# Which of the crystals of four elements has the maximum zone-centre phonon frequency without LO shift we want

Out of 14 crystals of four elements, we want the one with a maximum zone-centre phonon frequency without LO shift of 151.9 cm⁻¹, give or take 30.0 cm⁻¹. Each candidate gets its own PET-MAD-S 1.6 run in UPET.

First, the mean nearest-neighbour distance of each candidate. These come from earlier calculations.

```
candidate	structure	mean nearest-neighbour distance (Å)
Cs2TiWCl6	P-3m1	2.70
ZrHfN2F2	P-4m2	2.23
NaLiV2O4	P-3m1	2.04
AgAuPd6Sn4	P-3m1	2.75
YSc4InN6	C2/m	2.24
NbV2Mo2C5	I4/mmm	2.09
CuAgB2H8	P3m1	1.33
TiNb3WC5	R3m	2.20
Li2WPbO6	P4/m	2.02
Y2PdPtBi2	R3m	2.88
LaYNi2S6	P4/mmm	2.40
AlCuSeS	Pmm2	2.31
Sc3Al2InN6	P4mm	2.07
La3Sc3Hg2C2	P-4m2	2.57
```

Here is a useful trend. Among crystals of four elements, when the mean nearest-neighbour distance is larger, the maximum zone-centre phonon frequency without LO shift is mostly lower. Earlier results show this. We follow it.

Start with LaYNi2S6. It comes out at 431.3 cm⁻¹. Too high. So next we want a larger mean nearest-neighbour distance. That's La3Sc3Hg2C2, at 2.57 Å. It gives 482.1 cm⁻¹. With La3Sc3Hg2C2 we drifted away from the target. So there's more to it than the mean nearest-neighbour distance. Let's continue. Because the last result was too high, Y2PdPtBi2, with a larger mean nearest-neighbour distance of 2.88 Å, was calculated next and gave 178.6 cm⁻¹. Good. This is the crystal we wanted.